Goal: among 10 crystals of three elements, find one whose formation energy is -0.21 eV/atom within 0.05 eV/atom. Method: PET-MAD-S 1.6 calculations in UPET, one candidate after another.

For every candidate, the mean atomic mass is already known. It is listed in the table below.

```json
[
  {"candidate": "ZrMo2N3", "structure": "P6_3/mmc", "mean atomic mass (u)": 54.19},
  {"candidate": "Cd5TeS4", "structure": "R3m", "mean atomic mass (u)": 81.79},
  {"candidate": "BaCa7Pb16", "structure": "Pm", "mean atomic mass (u)": 155.54},
  {"candidate": "AlAgS2", "structure": "I-42d", "mean atomic mass (u)": 49.74},
  {"candidate": "InBBi2", "structure": "R3m", "mean atomic mass (u)": 135.90},
  {"candidate": "Ag2AuSb", "structure": "P-3m1", "mean atomic mass (u)": 133.62},
  {"candidate": "CaMgS2", "structure": "P4/mmm", "mean atomic mass (u)": 32.13},
  {"candidate": "Al7InN8", "structure": "Cmmm", "mean atomic mass (u)": 25.98},
  {"candidate": "Lu2ScCd9", "structure": "P-3m1", "mean atomic mass (u)": 117.22},
  {"candidate": "Ta3Nb3Sn2", "structure": "Pmm2", "mean atomic mass (u)": 132.37}
]
```

To decide which candidate to try, we use what is known about crystals of three elements. Earlier results show that those with a higher mean atomic mass mostly have a higher formation energy. The first candidate is Al7InN8. Its formation energy comes out as -1.21 eV/atom. The result is below the target. The next choice is a crystal with a higher mean atomic mass: Lu2ScCd9, at 117.22 u. It gives -0.22 eV/atom. The result lies within the tolerance around the target, which makes this crystal the answer to the search.